# Tuning the mean nearest-neighbour distance of NaZnHCl2 (Pmmm) by pressure

We search for the pressure that brings the mean nearest-neighbour distance of NaZnHCl2 (Pmmm) to 2.328 Å, with a tolerance of 0.010 Å. Each run uses PBE in GPAW 26.7.0. Only the settings 0, 5, 10, 15 and 20 GPa are available for runs.

At 5 GPa, the first calculation yields 2.259 Å. So far the result is too low. We know that pressure usually brings the atoms closer together. This points to 0 GPa as the next setting, which gives 2.331 Å. This falls within the tolerance. The search is complete after two runs.